Finding the strain along [0001] under uniaxial stress that gives Mg2ZnO3 (P-3m1) the right minimum direct gap

The question is which strain along [0001] under uniaxial stress gives Mg2ZnO3 (P-3m1) a minimum direct gap of 5.739 eV, within a tolerance of 0.010 eV. Each step is a calculation with PBE0, carried out in the unnamed plane-wave code. The geometry of each crystal came from an earlier relaxation with PBE, a method other than the one used for the values here. Runs are available at -3.6, -2.4, -1.2 and 0 % and at no other settings.

The search begins at 0 %, where the result is 5.517 eV. The search began at the edge of the range, where the result turned out too low. That narrowed the options to settings on one side only, and the following run, with -2.4 %, gives 5.692 eV.

Fitting a straight line to the last two points puts the target near -3.0 %. At -3.6 %, the nearest setting available, the result is 5.736 eV. The result of 5.736 eV at -3.6 % lies within the tolerance, so the search stops here.